Search over 12 crystals of two elements for a minimum direct gap of 5.8 eV within 0.2 eV. Method: rev-vdW-DF2 in CP2K 2026.2, one candidate per run. Known mean atomic mass of each candidate:

<table>
<tr><th>candidate</th><th>structure</th><th>mean atomic mass (u)</th></tr>
<tr><td>TiGe</td><td>zinc blende</td><td>60.2</td></tr>
<tr><td>WO2</td><td>P6_3/mmc</td><td>71.9</td></tr>
<tr><td>ZrCl4</td><td>P2/c</td><td>46.6</td></tr>
<tr><td>SnO2</td><td>P4_2/mnm</td><td>50.2</td></tr>
<tr><td>Si3Ge</td><td>Imm2</td><td>39.2</td></tr>
<tr><td>TiCl4</td><td>P2/c</td><td>37.9</td></tr>
<tr><td>NaCl</td><td>rock salt</td><td>29.2</td></tr>
<tr><td>LiCl</td><td>zinc blende</td><td>21.2</td></tr>
<tr><td>HgF</td><td>I4/mmm</td><td>109.8</td></tr>
<tr><td>MoSe2</td><td>R3m</td><td>84.6</td></tr>
<tr><td>SbI3</td><td>P-31m</td><td>125.6</td></tr>
<tr><td>Ga2O3</td><td>R-3c</td><td>37.5</td></tr>
</table>

The choice is guided by earlier results for crystals of two elements: a higher mean atomic mass mostly means a smaller minimum direct gap.

HgF comes first and yields 2.2 eV. Too low. Next is Si3Ge, whose mean atomic mass is lower (39.2 u). Result: 0.7 eV. Against the rule of thumb, Si3Ge lands further from the target. Mean atomic mass alone does not decide, and the search goes on. Because the last value is too low, LiCl is chosen next for its lower mean atomic mass of 21.2 u, yielding 5.8 eV. This is the crystal sought. The search took three runs.